### Which biaxial strain in the (11-20) plane brings TaCr2 (P6_3/mmc) to the wanted volume per atom

To find the biaxial strain in the (11-20) plane at which the volume per atom of TaCr2 (P6_3/mmc) comes to 13.681 Å³ (within 0.020 Å³), I did a series of PET-OMAD-S calculations with UPET 0.3.1. Only -1.2, 0, +1.2 and +2.4 % are available as settings for these runs.

I started at 0 %, which gave 13.443 Å³. With the current value too low, and given that stretching a crystal usually gives it more volume, the sensible next step was +1.2 %. It produced 13.545 Å³. Going by a straight line through the last two points, about +2.8 % should hit the target. The nearest setting, +2.4 %, gave 13.675 Å³. That was close enough, so the search ended after three runs.